I tried to identify which of 14 crystals that contain niobium has a mean nearest-neighbour distance matching 2.7456 Å within 0.0200 Å. For this I ran rev-vdW-DF2 calculations in CP2K, one candidate at a time.

The table below lists the mean atomic mass of each candidate, which was already known.

```json
[
  {"candidate": "Nb3Pb", "structure": "Pm-3n", "mean atomic mass (u)": 121},
  {"candidate": "NbSe2", "structure": "CdI2 type", "mean atomic mass (u)": 84},
  {"candidate": "ZrHfNbN3", "structure": "Imm2", "mean atomic mass (u)": 67},
  {"candidate": "NbAg", "structure": "Pmma", "mean atomic mass (u)": 100},
  {"candidate": "NbWMoSi6", "structure": "Fmm2", "mean atomic mass (u)": 60},
  {"candidate": "HfNbC2", "structure": "P4/mmm", "mean atomic mass (u)": 74},
  {"candidate": "NbS2", "structure": "P6_3/mmc", "mean atomic mass (u)": 52},
  {"candidate": "K2TaNbO6", "structure": "P4/mmm", "mean atomic mass (u)": 45},
  {"candidate": "Ti2NbN3", "structure": "Immm", "mean atomic mass (u)": 38},
  {"candidate": "NbW3Te8", "structure": "P-6m2", "mean atomic mass (u)": 139},
  {"candidate": "Nb3In", "structure": "Pm-3n", "mean atomic mass (u)": 98},
  {"candidate": "NbSe2", "structure": "R-3m", "mean atomic mass (u)": 84},
  {"candidate": "NbMo2", "structure": "I4/mmm", "mean atomic mass (u)": 95},
  {"candidate": "NbV4Si3", "structure": "I4/mcm", "mean atomic mass (u)": 48}
]
```

Since earlier results for crystals that contain niobium show that a higher mean atomic mass mostly means a larger mean nearest-neighbour distance, I used the mean atomic mass to decide where to look next.

For NbAg, the first candidate, I got a mean nearest-neighbour distance of 2.7716 Å. To bring the result down, I went to Nb3In, which has a lower mean atomic mass (98 u). Its result was 2.7376 Å. That meets the target of 2.7456 Å within the tolerance, so this is the crystal I wanted, found after two runs.